The question addressed here is which strain along [100] under uniaxial stress brings the mean nearest-neighbour distance of TiAlCoPt (Pmmm) to 2.6174 Å, to within 0.0008 Å, and it is answered by a series of PET-OMat-S calculations with UPET. Runs are available at -2, -1, 0, +1 and +2 % and at no other setting.

Starting at 0 %, we obtain 2.6204 Å. As the current result is too high and stretching a crystal usually moves its atoms apart, the search continues on the side this indicates, with -2 %. That run gives 2.6149 Å. Fitting a straight line to the last two results suggests a setting of about -1.1 %. The run at -1 %, which is closest to this estimate, gives 2.6169 Å. Since this falls inside the tolerance, the search ends, after three runs in total.